For Ta (bcc), we searched for the biaxial strain in the (001) plane yielding a Fermi velocity of 6.106 ×10⁵ m/s within 0.008 ×10⁵ m/s, with each run calculated at the PBEsol level in GPAW 26.7.0. Runs can be carried out only at 0, +0.5, +1 and +1.5 %, with no intermediate settings.

Starting at +1 %, we obtain 6.014 ×10⁵ m/s.

As the value falls short of the target and one run alone gives no indication of direction, we tried +0.5 % next and obtained 6.067 ×10⁵ m/s.

A straight line through the last two runs reaches the target at about +0.13 %. The nearest available setting is 0 %, which gives 6.102 ×10⁵ m/s.

With this result inside the tolerance, the search stops, having taken three runs in total.